Finding the share of Cl replaced by I that gives KCl (rock salt) its wanted Young's modulus

For KCl (rock salt), we search for the share of Cl replaced by I that brings the Young's modulus to 17.38 GPa, within 0.50 GPa. Each run uses AM05 in SIESTA 5.4.2. Only the settings 0, 25, 50, 75 and 100 % are available for a run, and the search stays within them.

The search begins at 0 %, which gives 23.48 GPa. The search starts at the end of the available range, but the value there is too high. As a result, every remaining candidate lies on one side, and 50 % comes next. It yields 17.56 GPa. With this value inside the tolerance, no further run is needed.